We sought the biaxial strain in the (0001) plane at which TaWMoN3 (R3) had an in-plane stress of 9.0 GPa, within 1.0 GPa, and answered the question with r2SCAN in the unnamed plane-wave code. Only the settings -1.5, -0.75, +0.75 and +1.5 % were open to calculation.

The value obtained in the first run, at -0.75 %, was -5.5 GPa. The current result was too low. As more stretching needs more tensile stress, the setting was moved to +1.5 %, where the value came out at 9.7 GPa. It fell within the tolerance, so the search stopped at this point. By interpolation between the runs, exactly 9.0 GPa corresponded to about +1.396 %.